The task here is to find the share of In replaced by Al that brings the lattice parameter c of GaInP2 (Cm) to 10.9680 Å, with a tolerance of 0.0200 Å. The answer comes from calculations with PBEsol using the unnamed code. Calculations are available only at the following settings: 0, 33.3, 66.7 and 100 %.

The search begins at 33.3 %, where the result is 11.2502 Å.

Too high, then. One result alone does not show the direction, so the next run is at 100 %. The result is 10.9667 Å.

That is close enough to 10.9680 Å, and the search stops after two runs.

If we interpolate between the runs, exactly 10.9680 Å corresponds to about 99.7 %.